Selecting among crystals of space group P3m1 by maximum zone-centre phonon frequency without LO shift

For 14 crystals of space group P3m1, the maximum zone-centre phonon frequency without LO shift is calculated with r2SCAN+rVV10 in the unnamed plane-wave code, candidate by candidate, until one reaches 418.75 cm⁻¹ within 30.00 cm⁻¹.

Values of the volume per atom, known from earlier calculations, are available for every candidate:

```
candidate   volume per atom (Å³)
AlInBN3                    10.47
CdZnS2                     22.08
SiPbC2                     13.97
CdPbS2                     29.37
AlGaPN                     15.39
MgCdS2                     23.77
YAlBN3                     11.18
W4Te3Se3S2                 21.69
V2TeSe2S                   21.21
YScInN3                    12.77
ZnCdO2                     13.75
GaAlN2                     10.84
WMoSe2S2                   19.33
Pt2TeSe2S                  21.50
```

The choice of candidate follows a trend from earlier results for crystals of space group P3m1: where the volume per atom is larger, the maximum zone-centre phonon frequency without LO shift is mostly lower. The first candidate is ZnCdO2, with a maximum zone-centre phonon frequency without LO shift of 557.85 cm⁻¹. With the value too high, AlGaPN follows, with a larger volume per atom of 15.39 Å³. It yields 678.42 cm⁻¹. Against expectation, AlGaPN moves the result away from the target. Since volume per atom does not account for everything, the search proceeds. With the value too high, V2TeSe2S follows, with a larger volume per atom of 21.21 Å³. It yields 344.91 cm⁻¹. A straight line through the last two results puts the target at a volume per atom of about 19.92 Å³. Of the remaining candidates, WMoSe2S2 comes nearest, at 19.33 Å³, and gives 443.42 cm⁻¹. This crystal is the one that was looked for, and the search ends after four runs.